# Screening of crystals of space group P-1 by shear modulus

Which of 14 crystals of space group P-1 has a shear modulus of 100.15 GPa, within 6.00 GPa? The shear modulus is calculated for one candidate at a time, with SevenNet-l3i5 in SevenNet. The volume per atom of each candidate is known from earlier calculations. The table below lists them.

```
candidate     volume per atom (Å³)
Hf2SiSnO8                     11.4
LiAuS2                        21.6
Gd4LuSc3O12                   13.1
Zr7P4O8                       16.3
NaSb3H2O9                     13.8
TaV3B4                         9.7
HfGe2SnO8                     11.2
AgGeF6                        14.3
ScTaO4                        11.2
Gd4Lu3ScO12                   13.6
HfTiTa4Nb2C8                  11.3
YSc2In2N5                     12.9
AlInAg2O4                     13.3
LiNbH3O                       10.5
```

For crystals of space group P-1, earlier results link volume per atom and shear modulus. A larger volume per atom mostly means a lower shear modulus. The next candidate is chosen on that basis.

First: YSc2In2N5. Result: 87.88 GPa.

Too low. So the next pick has a smaller volume per atom. Hf2SiSnO8, with 11.4 Å³, gives 103.24 GPa.

The target was 100.15 GPa. This crystal meets it. No further candidates are needed.